**Matching a desired longitudinal speed of sound within crystals of space group R3m**

The question is which of 13 crystals of space group R3m has a longitudinal speed of sound of 7.43 km/s, within 0.20 km/s. Candidates were calculated one after another with PET-MAD-S 1.6+D3(BJ) using UPET 0.3.1.

The mean atomic mass of each candidate is already known and is listed below.

| candidate | mean atomic mass (u) |
|---|---|
| Sc4GaN5 | 32 |
| MgZn4Se2S3 | 54 |
| AlGa4N5 | 38 |
| Hg2TeSe | 152 |
| AlGa3TlAs5 | 82 |
| B7Sb4P3 | 47 |
| Al4GaAsP4 | 38 |
| Y2Sc3Al2N7 | 33 |
| Zn2Hg2SeS3 | 88 |
| AlGa3TlSb5 | 105 |
| ZnS | 49 |
| Al4SbAs3 | 57 |
| AlGa3In3P7 | 57 |

In the search, use was made of the tendency, seen in earlier results for crystals of space group R3m, of a higher mean atomic mass to go mostly with a lower longitudinal speed of sound.

For Hg2TeSe, the first candidate, the calculation gave 2.74 km/s. A crystal with a lower mean atomic mass was needed after this low value, and Al4SbAs3, at 57 u, was calculated, giving 5.37 km/s. As the value fell short of the target, Sc4GaN5, whose mean atomic mass is lower at 32 u, was calculated next and gave 7.42 km/s. With this, the sought crystal was found after three runs in total.